We search 14 crystals that contain barium for a bulk modulus of 45.48 GPa, within 4.00 GPa. Each candidate is calculated in turn with MACE-MPA-0 in MACE 0.3.16. The following table lists the mean nearest-neighbour distance of the candidates. All values come from earlier calculations.

| candidate | structure | mean nearest-neighbour distance (Å) |
|---|---|---|
| Ba3TiSn2O9 | P4/mmm | 2.21 |
| Ba3ZnP2O | P4/mmm | 2.51 |
| Ba2TiPbO6 | Amm2 | 2.15 |
| KBa3Ru2O9 | P6_3/mmc | 2.17 |
| Ba2CrSi2O8 | P4bm | 1.80 |
| Ba3GeSe4 | Pm-3m | 3.25 |
| Ba2Li2Mg2O5 | P-3m1 | 2.28 |
| Ba2LiBrO6 | Fm-3m | 2.09 |
| BaSrGa2As2 | Pm | 2.83 |
| BaNiCuP2 | I-4m2 | 2.51 |
| Ba2LuTaO6 | P4/mmm | 2.22 |
| BaSrI2O | Ima2 | 2.87 |
| Ba2ZrSnO6 | P4/mmm | 2.27 |
| BaSrRu2O6 | P4/mmm | 2.16 |

The choice follows a trend seen in earlier results for crystals that contain barium. Those with a larger mean nearest-neighbour distance mostly have a lower bulk modulus. First comes BaNiCuP2. Its result is 71.63 GPa. The value exceeds the target. A larger mean nearest-neighbour distance is called for. BaSrGa2As2 has 2.83 Å and gives 43.53 GPa. This meets the target of 45.48 GPa, so the search ends here.